Calculations with r2SCAN in GPAW were used to locate the share of In replaced by Al at which the formation energy of In3Se2S (single layer) came to -0.676 eV/atom, within 0.010 eV/atom. Only the settings 0, 33.3, 50, 83.3 and 100 % were available for the calculations.

The starting point was 33.3 %, with a result of -0.757 eV/atom. The first value was too low. To find the direction of change, a run at 83.3 % was added, yielding -0.849 eV/atom. The result moved further from the target, and the search turned to the other side, at 0 %, which gave -0.682 eV/atom. With this value within the tolerance, the search ended.